**Tuning the volume per atom of HfO2 (Pca2_1) by strain along [001] under uniaxial stress**

Calculations with PBEsol, done in ABINIT, are used to find the strain along [001] under uniaxial stress at which the volume per atom of HfO2 (Pca2_1) comes to 10.61 Å³, within a tolerance of 0.01 Å³. For reference, the available settings are -4.5, -3, -1.5 and 0 %, and no others.

The search starts at -1.5 %, with a result of 10.80 Å³. The value so far is too high. Since stretching a crystal usually gives it more volume, the next run moves to -3 %, which gives 10.71 Å³. The last two points define a straight line that meets the target at about -4.7 %. At -4.5 %, the closest available setting, the value is 10.61 Å³. With this, the target of 10.61 Å³ is reached within the tolerance, and no further runs are needed.